### The minimum direct gap of Ge2TeSe (single layer) as a function of the strain along a shortest lattice vector under uniaxial stress

Which strain along a shortest lattice vector under uniaxial stress brings the minimum direct gap of Ge2TeSe (single layer) to 0.697 eV, within 0.005 eV, was established by successive LDA calculations with FLEUR. Before the calculations, the structures were relaxed with PBEsol. Only the settings -1.5, 0, +1.5 and +3 % can be examined, as the runs are restricted to these values.

Starting at 0 %, the calculation gives 0.727 eV. This is too high, and a single run does not show in which direction to move, so a second calculation is made at -1.5 %. It gives 0.699 eV. This lies within the tolerance, and the search ended there.